A search among crystals of space group P1 that contain phosphorus for a crystal with a given shear modulus

Among 15 crystals of space group P1 that contain phosphorus, we seek one whose shear modulus equals 84.3 GPa within 10.0 GPa, evaluating the candidates one after another with PET-OMAD-S in UPET. The volume per atom of each candidate is known from earlier calculations and is listed in the following table.

```
candidate      volume per atom (Å³)
Na6AsPSe4S4                   22.62
Nb8As5P3                      16.60
Nb8As7P                       17.00
Al3Ga2InAs4P2                 22.78
Ga4In2SbAs3P2                 24.41
Ga7Sb3As3P                    24.56
Ga7Sb3As2P2                   24.11
B3PC6N2                        6.60
AlGaIn8As4P6                  25.35
AlIn4SbAs3P                   27.51
B3P2C6N                        7.42
AlIn5AsP5                     24.92
Al3In3AsP5                    23.16
Al2Ga3InP6                    21.04
AlGa3In8P12                   23.57
```

Earlier results for crystals of space group P1 that contain phosphorus show that those with a larger volume per atom mostly have a lower shear modulus, and this guided the choice of candidates.

The first candidate is Ga7Sb3As3P, whose shear modulus comes out as 34.7 GPa.

Since the result lies below the target, we turn to a crystal with a smaller volume per atom, namely Na6AsPSe4S4 (22.62 Å³), which yields 9.1 GPa.

The result for Na6AsPSe4S4 moved away from the target, against the rule of thumb, so the volume per atom is not all that counts. The search continues. With the result too low, the search moves to Nb8As5P3, whose volume per atom of 16.60 Å³ is smaller, and obtains 81.7 GPa.

That places it within the tolerance, and the search concludes after three runs.